# Selecting a crystal by volume per atom from crystals of space group C2/m

Which of 12 crystals of space group C2/m comes to a volume per atom of 15.1 Å³, within 0.3 Å³? Calculations with SevenNet-l3i5 in SevenNet, made one candidate at a time, answer this.

The candidates and their known mean atomic masses are as follows.

```
candidate,mean atomic mass (u)
Mg3ZnF8,24.2
SiGeO4,27.5
KSrFe4As4,65.0
Mg4ZrGeO8,27.8
AlIn6N7,58.1
LaAlAu2O4,78.0
Li2As3,47.7
La2AlCu3O6,49.3
ZrHfN2,74.4
In2Ge2O7,44.3
Ti3VO8,26.9
NiCu5,62.7
```

Earlier results show a tendency among crystals of space group C2/m: a higher mean atomic mass mostly goes with a larger volume per atom. This served as a guide for the choice.

I began with ZrHfN2, which gave 12.0 Å³. The value was too low. LaAlAu2O4 has a higher mean atomic mass (78.0 u) and gave 15.2 Å³. This crystal is the one that was sought, and the search ended after two runs.